# Which biaxial strain in the (001) plane gives ZnPt (P4/mmm) the wanted maximum zone-centre phonon frequency without LO shift

This entry records a search over biaxial strain in the (001) plane for ZnPt (P4/mmm). The target is a maximum zone-centre phonon frequency without LO shift of 194.49 cm⁻¹, within 0.40 cm⁻¹, and each run is a PBE calculation in GPAW 26.7.0. The available runs cover -3.6, -2.4, -1.2 and 0 % and nothing in between.

My first calculation is at 0 %. It gives 191.81 cm⁻¹.

My first run used a setting at one end of the available range, and the value came out too low. That left only the settings on one side. I ran -1.2 % next, and it gave 194.22 cm⁻¹.

This lies close enough to the target of 194.49 cm⁻¹, and I stopped after two runs.